Exercise: at which biaxial strain in the (001) plane does the mean nearest-neighbour distance of Mn3Ga (Fm-3m) reach 2.4943 Å, within 0.0007 Å? We answer this with calculations using SevenNet-l3i5 in SevenNet. The allowed settings are -1, -0.5, 0, +0.5 and +1 %. We cannot run a calculation at any other setting.

First, a run at 0 %. This gives 2.4977 Å. We have a value that is too high. It is known that stretching a crystal usually moves its atoms apart. This points to −1 % as the next setting. That run gives 2.4922 Å.

A linear estimate from the last two runs gives about −0.62 %. The nearest available setting is −0.5 %. There we get 2.4945 Å. This is within the tolerance, so the search ends.